The question for Mg4SiSnO8 (P3m1) is at which strain along [0001] under uniaxial stress its minimum direct gap reaches 2.93 eV, within 0.01 eV. We answer it with revTPSS calculations in VASP. The choice is restricted to the settings we can actually run, which are 0, +0.5, +1 and +1.5 %.

The first run, at 0 %, gives 2.96 eV. Run one was already at the end of the range, and the value was too high. That leaves one direction to go, so the next run used +0.5 %. Result: 2.93 eV. Close enough to the target of 2.93 eV, so we are done after two runs.